Screening crystals of space group I4/mmm for a target density

This brief searches 11 crystals of space group I4/mmm for a density of 2.94 g/cm³ within 0.20 g/cm³. Candidates are calculated one by one with MACE-MPA-0 in MACE. The candidates are listed below with their mean atomic mass, which is already known.

| candidate | mean atomic mass (u) |
|---|---|
| BaMn2As2 | 79.41 |
| SrMnSi2 | 49.68 |
| Mn2Au | 102.28 |
| Sc2SO2 | 30.79 |
| K2Na2HCl3 | 28.94 |
| HoFe2Sn2 | 102.81 |
| LaO2 | 56.97 |
| Zr3Ti2O10 | 35.29 |
| Ni2Cu3 | 61.60 |
| CaRu2Ge2 | 77.50 |
| K2NaMnF6 | 27.01 |

Earlier results suggest that, within crystals of space group I4/mmm, the density is mostly higher where the mean atomic mass is higher. This informs the next choice. The first candidate is Mn2Au, with a density of 11.15 g/cm³. The last result is too high, so a crystal with a lower mean atomic mass comes next: K2NaMnF6, at 27.01 u. It gives 2.90 g/cm³. Close enough to 2.94 g/cm³, so this crystal is the one looked for.